To find which of 13 crystals of space group P4/nmm has a band gap within 0.100 eV of 0.679 eV, I calculated the candidates in turn with PBE+D3(BJ), using CP2K 2026.2.

Earlier calculations give the formation energy for each candidate, as follows:

| candidate | formation energy (eV/atom) |
|---|---|
| ZnCuSn2O4 | -0.9509 |
| InAs | 0.0192 |
| LiHO | -1.6081 |
| InSb | 0.0101 |
| MgZnSn2O4 | -1.4465 |
| InBi | -0.0122 |
| NaZnAs | -0.4466 |
| NaHgAs | -0.2104 |
| ZnSe | -0.5039 |
| NaLaSO | -2.3946 |
| LaAgSO | -2.0775 |
| NaPbAs | -0.1047 |
| CsAgCl2 | -1.3508 |

Among crystals of space group P4/nmm, a higher formation energy has mostly gone with a smaller band gap in earlier results. I let that steer which candidate to try.

The first crystal I calculated was LiHO, which gave 4.349 eV. Too high. Next I took InAs, whose formation energy is higher (0.0192 eV/atom), and got 0.000 eV. The last two points, on a straight line, suggest a formation energy of about -0.2349 eV/atom. Among those left, NaHgAs is nearest with -0.2104 eV/atom. It came out at 0.000 eV. As the last result was too low, the search moved to a lower formation energy and took ZnSe (-0.5039 eV/atom), giving 1.622 eV. A linear estimate from the two latest results gives a formation energy near -0.3333 eV/atom. I picked NaZnAs, whose formation energy of -0.4466 eV/atom is closest, and found 0.625 eV. NaZnAs meets the target with 0.625 eV. It took five runs.